### Finding the biaxial strain in the (0001) plane that gives ZnSe (wurtzite) the wanted band gap

The question for this entry: at which biaxial strain in the (0001) plane does the band gap of ZnSe (wurtzite) reach 1.50 eV, within 0.01 eV? We answer it with PBEsol+D3 calculations in SIESTA 5.4.2. Only 0, +1, +2 and +3 % are available as settings for a run.

At 0 % the result is 1.54 eV. Because the first run already used an extreme setting and its value was too high, the search can only move in one direction. We tried +1 % next, which gives 1.50 eV. This is within the tolerance, and the search is complete after two runs.